We are looking for a crystal among 15 films with (100) faces that contain molybdenum whose surface energy is 2.903 J/m², to within 0.090 J/m². Each candidate is calculated with PBE in VASP, one after the other.

The table below lists the mean nearest-neighbour distance of each candidate, taken from earlier calculations.

| candidate | crystal structure | film | mean nearest-neighbour distance (Å) |
|---|---|---|---|
| PtMo(100) | Pmma | 4.5 Å | 2.6209 |
| TiMo(100) | Cmmm | 4.8 Å | 2.5833 |
| Nb2Mo3(100) | C2/m | 13.1 Å | 2.6516 |
| IrMo(100) | Pmma | 6.7 Å | 2.6607 |
| NbMoSi4(100) | Cmmm | 9.2 Å | 2.5948 |
| MoSO(100) | Cmmm | 10.4 Å | 2.0712 |
| CoMoSi(100) | Pnma | 6.0 Å | 2.3517 |
| Mo2AsP(100) | Pmn2_1 | 9.9 Å | 2.4346 |
| TiMo3CN(100) | Imm2 | 6.4 Å | 2.0561 |
| WMo(100) | Cmmm | 11.1 Å | 2.6864 |
| NbMo2(100) | Fmmm | 8.0 Å | 2.5824 |
| NbW2Mo2(100) | C2/m | 13.1 Å | 2.6668 |
| TiMoN(100) | I-4m2 | 6.4 Å | 2.0409 |
| TiCo2MoSi2(100) | Pmn2_1 | 5.4 Å | 2.3252 |
| MoO2(100) | P4_2/mnm | 11.7 Å | 1.9781 |

Earlier results for films with (100) faces that contain molybdenum show that those with a larger mean nearest-neighbour distance mostly have a higher surface energy. We use this to guide the choice of candidates.

The first candidate is TiMo3CN(100), and its surface energy comes out as 2.111 J/m².

The target lies higher, so we went to a crystal with a larger mean nearest-neighbour distance: TiCo2MoSi2(100), at 2.3252 Å, which gives 2.850 J/m².

With this value inside the tolerance, the search is complete and this crystal is the answer.